Search among crystals of space group R3 for a specified band gap

Which of 10 crystals of space group R3 has a band gap of 3.9 eV, within 0.1 eV? To answer this, candidates are calculated one after another using PBEsol in SIESTA 5.4.2. Earlier calculations give the following values of formation energy for the candidates.

| candidate | formation energy (eV/atom) |
|---|---|
| Co3NiSn4 | 0.04 |
| TiNi2SnO6 | -1.71 |
| AlGaO3 | -2.51 |
| ScGa3O6 | -2.45 |
| ScAlIn2O6 | -2.48 |
| Al2GaInO6 | -2.42 |
| Li2TaSbO6 | -2.21 |
| Zr3Si3N8 | -1.42 |
| TiCoNiSnO6 | -1.70 |
| Al4Co3Ni | -0.46 |

Earlier results for crystals of space group R3 show that those with a higher formation energy mostly have a smaller band gap, and this guides the choice of candidates. TiNi2SnO6 is taken first, and its band gap is 0.9 eV. Since the result is below the target, AlGaO3 is chosen next for its lower formation energy of -2.51 eV/atom. Its result is 3.9 eV. This crystal is therefore the one being looked for.